## MoC (WC type): finding the pressure that gives a chosen elastic constant C11

Which pressure brings the elastic constant C11 of MoC (WC type) to 574.37 GPa, within 3.00 GPa? Calculations with PET-OMAD-S, carried out in UPET, settle this. Runs are possible at 0, 2.5, 5 and 10 GPa and at no other setting.

At 10 GPa, the calculation yields 621.20 GPa. With the first run at the edge of the range and its value too high, one side of the range is closed. The next run is at 2.5 GPa. Its value is 575.05 GPa. This meets the target of 574.37 GPa within the tolerance. The search stops after two runs.